The biaxial strain in the (100) plane is adjusted until the mean nearest-neighbour distance of InCuAsCl (I2_12_12_1) lies within 0.0005 Å of 2.3953 Å. Each run uses LDA as implemented in CP2K. Only the settings -1, 0, +1 and +2 % are accessible in the calculations.

The first run, at 0 %, gives 2.3882 Å.

It is known that stretching a crystal usually moves its atoms apart. With the current value too low, this fixes the side on which the next setting lies. The run at +1 % gave 2.3918 Å.

Drawing a straight line through the last two points places the target near +2.0 %. At +2 %, the nearest setting, the result is 2.3952 Å.

The target of 2.3953 Å is met at +2 %, where the result is 2.3952 Å.